The pressure at which the band gap of SrBi2O6 (P-31m) reaches 1.35 eV, within 0.01 eV, was determined by calculations with PBEsol in VASP 6.6.1. Calculations are restricted to the settings 0, 2.5, 5 and 7.5 GPa, and no others can be run.

A first run was made at 0 GPa and gave 1.26 eV.

Since the first run already used an extreme setting and its value came out too low, the search could only continue in one direction. The next run was made at 2.5 GPa, which gave 1.31 eV.

The last two runs, joined by a straight line, reach the target at about 4.5 GPa. The run at 5 GPa, the nearest available setting, gave 1.35 eV.

This agrees with the target of 1.35 eV within the tolerance. In total, three runs were made.